We searched 9 aluminium interstitials in crystals that contain phosphorus for one with a defect formation energy of 3.35 eV, within 0.03 eV, calculating the defect formation energy of each candidate in turn with PBE in VASP. We started from the maximum shift of a host atom of the candidates, which earlier calculations had already provided, as given below.

```
candidate,crystal structure,defect,max. shift of a host atom (Å)
Al7GaP2N6,Cm,"Al interstitial, cell of 33 atoms",0.82
AlInAsP,R3m,"Al interstitial, cell of 29 atoms",0.52
Al4InAs2P3,R3m,"Al interstitial, cell of 31 atoms",0.58
Al4SbAsP2,Cm,"Al interstitial, cell of 33 atoms",0.20
AlGa2P3,C2/m,"Al interstitial, cell of 25 atoms",2.57
Al2GaP3,P3m1,"Al interstitial, cell of 25 atoms",0.18
Al2AsP,R3m,"Al interstitial, cell of 29 atoms",0.21
Al3As2P,I-4m2,"Al interstitial, cell of 31 atoms",0.17
Al3AsP2,Cm,"Al interstitial, cell of 25 atoms",0.17
```

The choice of the next candidate followed earlier results for aluminium interstitials in crystals that contain phosphorus, in which a larger maximum shift of a host atom was mostly accompanied by a lower defect formation energy.

We started with the Al interstitial in AlGa2P3, which gave 1.89 eV. The value fell short of the target, so the search turned to a crystal with a smaller maximum shift of a host atom, the Al interstitial in AlInAsP at 0.52 Å. The result was 2.77 eV. That was too low, so a crystal with a smaller maximum shift of a host atom came next: the Al interstitial in Al3As2P, whose maximum shift of a host atom was 0.17 Å. It gave 3.56 eV. The last two results, joined by a straight line, suggested a maximum shift of a host atom of about 0.26 Å. The next run was therefore for the Al interstitial in Al2AsP, at 0.21 Å, and gave 3.44 eV. After four runs, the search was stopped. The results and the search rule placed the maximum shift of a host atom of the wanted crystal between 0.21 Å and 0.52 Å, and no remaining candidate had a value there. Of the crystals computed, the Al interstitial in Al2AsP came closest, with 3.44 eV against the target of 3.35 eV.